**Determination of the biaxial strain in the (0001) plane that gives SiSe2 (CdI2 type) a specified effective hole mass**

The objective is an effective hole mass of 0.381 mₑ for SiSe2 (CdI2 type), to within 0.005 mₑ, by adjusting the biaxial strain in the (0001) plane. Each run is an r2SCAN+rVV10 calculation in VASP. Calculations are available only at the following settings: 0, +0.75, +1.5 and +2.25 %.

At 0 %, the initial run gives 0.367 mₑ.

With the first run at the limit of the range giving too low a value, the remaining settings all lie on one side of it. Of these, +0.75 % is taken next. The result is 0.379 mₑ.

This meets the tolerance, and the search is complete after two runs.